# The pressure at which AlF3 (R-3c) reaches a given mean nearest-neighbour distance

Let us ask at what pressure the mean nearest-neighbour distance of AlF3 (R-3c) equals 1.812 Å, allowing a tolerance of 0.001 Å. The answer comes from calculations with PBE, made in VASP 6.6.1. Calculations are available only at the following settings: 0, 2, 4, 6 and 8 GPa.

The search starts at 0 GPa, where the calculation gives 1.822 Å.

The value so far is too high. Since pressure usually brings the atoms closer together, the next setting lies on the side that corrects this, and it is 2 GPa. It gives 1.817 Å.

A straight line through the last two runs reaches the target at about 4.0 GPa. The nearest setting available is 4 GPa, which gives 1.812 Å.

The target of 1.812 Å is thus met within the tolerance, and the search ends.